## Selecting one of the crystals that contain lithium by Debye temperature

Which of 11 crystals that contain lithium has a Debye temperature of 42.92 K, within 10.00 K? I calculated the Debye temperature with PW91 in SIESTA, one candidate at a time.

The table below gives the known mean atomic mass of every candidate.

\begin{tabular}{lr}
\hline
candidate & mean atomic mass (u) \\
\hline
Li2TiWO6 (R3) & 34.16 \\
Li3As (Fm-3m) & 23.94 \\
Li3P (Fm-3m) & 12.95 \\
NaLiNb2O6 (R3) & 31.17 \\
LiBiTe2 (R-3m) & 117.78 \\
Na3LiBr4 (P-43m) & 49.44 \\
Na3LiI4 (P-43m) & 72.94 \\
NaLiS (half-Heusler) & 20.66 \\
Li4Zr3Ti (I4mm) & 43.66 \\
Li2MgPb (P6\_3/mmc) & 61.35 \\
LiNbO3 (R-3) & 29.57 \\
\hline
\end{tabular}

I relied on a trend seen in earlier results for crystals that contain lithium: where the mean atomic mass is higher, the Debye temperature mostly falls.

The first candidate is NaLiS, and its Debye temperature comes out as 354.75 K. That is too high, so I turned next to a crystal with a higher mean atomic mass: Na3LiI4, whose mean atomic mass is 72.94 u. It gives 43.76 K. This crystal is the one I was looking for.